The question is at which biaxial strain in the (001) plane the mean nearest-neighbour distance of TiW2 (Cmmm) reaches 2.7355 Å, within 0.0030 Å. Calculations with PBE in the unnamed plane-wave code answer it. Runs can be carried out at -1.5, -0.75, 0, +0.75 and +1.5 % and at no other settings.

At 0 %, the first run gives 2.7071 Å.

The current value is too low. From physics, stretching a crystal usually moves its atoms apart. The search therefore moves to +0.75 %. This run gives 2.7218 Å.

The last two runs define a straight line. That line meets the target at about +1.45 %. The next run is at the nearest available setting, +1.5 %, and gives 2.7367 Å.

This value is close enough to 2.7355 Å. The search ends after three runs.